Ga5Sb4As (Imm2) and strain along [100] under uniaxial stress: a step-by-step search for a wanted uniaxial stress

Here we search for the strain along [100] under uniaxial stress that brings the uniaxial stress of Ga5Sb4As (Imm2) to 0.46 GPa, to within 0.10 GPa. Each trial is a calculation with PBE in GPAW 26.7.0. Only -1.5, -0.75, +0.75 and +1.5 % are available as settings for the runs, and any answer must be chosen from among them.

A first run at +1.5 % gives us 1.07 GPa. Since the result so far is too high and since more stretching needs more tensile stress, the sensible next step is −0.75 %. Running it gives −0.61 GPa. Using a straight line through the last two points, we estimate that the target lies at about +0.68 %. The run at +0.75 %, the nearest available setting, yields 0.52 GPa. That result is close enough to the target, 0.46 GPa, and the search ends after three runs.